At which biaxial strain in the (001) plane does the density of RbCu4Te3 (P4/mmm) come to 6.107 g/cm³, within 0.009 g/cm³? I answered this with PET-MAD-S 1.6 calculations in UPET 0.3.1. Runs can be done at 0, +1.5, +3 and +4.5 % and at no other setting.

The search began at 0 %, with a result of 6.286 g/cm³. At this point the result was too high. It is known that stretching a crystal usually lowers its density, and that told me which side to search on. The next setting was +1.5 %, with a result of 6.221 g/cm³.

Drawing a straight line through the last two results, I expected the target near +4.1 %. The closest setting I could use was +4.5 %, which gave 6.112 g/cm³. Since this lies within the tolerance, no further runs were needed. The search took three runs in total.